Al2Ga2Se3S (P3m1): adjusting the pressure to reach a given lattice parameter a

Our question concerns Al2Ga2Se3S (P3m1): what pressure brings its lattice parameter a to 3.6321 Å, give or take 0.0040 Å? To find out, we run r2SCAN+D3(BJ) calculations in VASP 6.6.1. The calculations in this exercise can only be run at the following settings: 0, 1, 2, 3 and 4 GPa.

Our first run is at 0 GPa, and it comes out at 3.7024 Å. Since the value is too high and pressure usually shortens the lattice parameters, there is no need to test settings on the other side. The next run, at 2 GPa, produces 3.6645 Å. If we draw a straight line through the two most recent results, it meets the target near 3.7 GPa. We therefore run at 4 GPa, the closest setting we can use, and get 3.6305 Å. The result is within the accepted tolerance, so we can stop.